PBEsol calculations in VASP 6.6.1 locate the pressure that gives CoNiSi4 (P4/mmm) a minimum optical phonon frequency of 187.22 cm⁻¹, within 0.40 cm⁻¹. The setup permits calculations at 0, 1.5, 3 and 6 GPa and at no other settings.

The first run, at 0 GPa, gives 183.86 cm⁻¹. Because the first run sits at an end of the range and falls short, the search continues on the one remaining side. Setting 1.5 GPa follows and yields 186.07 cm⁻¹. The direction is right and the step too small. A run further on, at 3 GPa, yields 188.17 cm⁻¹. This search ends without a qualifying setting. The neighbouring settings 1.5 GPa and 3 GPa bracket the target of 187.22 cm⁻¹, and neither falls within the tolerance. The closest result belongs to 3 GPa, at 188.17 cm⁻¹. Linear interpolation between the two results gives about 2.3 GPa for the target.